Sought: the biaxial strain in the (11-20) plane at which the minimum direct gap of SiC (P6_3mc) reaches 4.27 eV, within 0.01 eV. This is answered by calculations with DD-RSH-CAM in the unnamed plane-wave code. A separate r2SCAN relaxation preceded these calculations. Runs are restricted to the settings 0, +1, +2 and +3 %.

A first run at 0 % gives 4.41 eV. The result from the first run, made at one end of the settings, is too high. The search is thus confined to one side, and +2 % follows. The value obtained is 4.27 eV. The target of 4.27 eV is met within the tolerance. The search is complete after two runs.